The aim is to find the biaxial strain in the (110) plane at which Cu2Ir (I4/mmm) reaches a mean nearest-neighbour distance of 2.5253 Å, to within 0.0020 Å. We use AM05 calculations, run in VASP. We can only run the calculation at -1.5, -1, -0.5 and 0 %.

The first run, at 0 %, gives 2.5524 Å.

The value so far is too high. Since stretching a crystal usually moves its atoms apart, the next setting to try is -1 %, which gave 2.5247 Å.

That falls within the tolerance, which finishes the search after two runs.